Finding the biaxial strain in the (0001) plane at which Zr5Al2C3 (R-3m) reaches a target density

Target: a density of 5.64 g/cm³ for Zr5Al2C3 (R-3m), within 0.02 g/cm³. Setting to vary: biaxial strain in the (0001) plane. Each value is calculated with SevenNet-l3i5 in SevenNet. Only -4.5, -3, -1.5 and 0 % can be used as settings.

We start at −1.5 %. The result is 5.53 g/cm³. We try −3 % next, because the value is too low and stretching a crystal usually lowers its density. The run gives 5.64 g/cm³. The result lies within the tolerance, so the search is over.